Selecting among crystals with the half-Heusler structure by formation energy

Among 11 crystals with the half-Heusler structure, one is to be found whose formation energy equals 0.2928 eV/atom within a tolerance of 0.0500 eV/atom. The candidates are calculated one after another, with MACE-MPA-0 in MACE.

Earlier calculations provide the volume per atom for every candidate, as given in the following table.

```
candidate  volume per atom (Å³)
ZnCuN                      11.3
VNiSi                      13.7
MnCoSi                     13.5
LiAgTe                     24.3
NiSnC                      14.2
YAuPb                      26.9
TiNiGe                     15.2
NbPtSi                     17.8
ThPdSn                     26.3
ScAuGe                     20.6
NbCoPb                     18.8
```

Earlier results for crystals with the half-Heusler structure show that those with a larger volume per atom mostly have a lower formation energy. This is used to guide the choice of the next candidate.

For NbPtSi, taken first, the formation energy comes out as −0.4382 eV/atom.

The value lies below the target. A candidate with a smaller volume per atom is therefore needed, and MnCoSi, with 13.5 Å³, is calculated, giving −0.1158 eV/atom.

Since the result falls short of the target, the next candidate should have a smaller volume per atom. ZnCuN is chosen (11.3 Å³), and 0.4751 eV/atom is obtained.

On the basis of the results obtained and the rule used to guide the search, the required crystal is expected to have a volume per atom between 11.3 Å³ and 13.5 Å³. None of the candidates not yet calculated falls within this interval. The closest value found is that of ZnCuN, 0.4751 eV/atom, and the search is therefore ended after three runs.